This search looks for the share of Ga replaced by Al that gives Ga4Sb3P (Amm2) a longitudinal speed of sound of 4.31 km/s, allowing 0.04 km/s. All runs are done in UPET with PET-OMAD-S. Runs are possible only at the following settings: 0, 25, 50, 75 and 100 %.

The first run, at 100 %, gives 4.92 km/s. Because the starting setting lies at the edge of the range and its result is too high, the remaining settings all lie on one side. Of these, 50 % is run next and yields 4.51 km/s. The last two runs define a straight line that meets the target at about 26 %. At 25 %, the nearest setting available, the result is 4.31 km/s. This is within the tolerance of the target, and the search stops after three runs.